Finding the biaxial strain in the (0001) plane that gives Hf4TiCN4 (R3m) the wanted mean nearest-neighbour distance

The aim is to locate the biaxial strain in the (0001) plane for which Hf4TiCN4 (R3m) has a mean nearest-neighbour distance of 2.2042 Å, accurate to 0.0020 Å, and MACE 0.3.16 calculations at the MACE-MPA-0 level serve this purpose. Calculations are available only at -4.5, -3, -1.5 and 0 %, so the answer has to be drawn from these settings.

At 0 %, the initial calculation yields 2.2376 Å. The result so far was too high, and since stretching a crystal usually moves its atoms apart, the next run used -3 %, which gave 2.2117 Å. A straight line through the last two runs reaches the target at about -3.9 %, and the nearest available setting, -4.5 %, gives 2.1993 Å. No available setting satisfies the target of 2.2042 Å. The results for the adjacent settings -4.5 % and -3 % lie on either side of it without coming within the tolerance, and the nearer of them, -4.5 %, gives 2.1993 Å. Interpolating linearly between the two suggests that the target would be reached at about -3.9 %.